Lattice parameter a of ZnO (zinc blende) as a function of share of Zn replaced by Cd

The question is: what share of Zn replaced by Cd brings the lattice parameter a of ZnO (zinc blende) to 4.579 Å, to within 0.030 Å? The calculations use MACE-MPA-0+D3(BJ) in MACE. For this question, the set of allowed settings is fixed: 0, 25, 50, 75 and 100 %.

Run 1 is at 50 % and gives 4.843 Å. Too high. A single run does not say which way to change the setting, so the next run is at 0 %. It gives 4.599 Å. This is within the tolerance, so the search ends.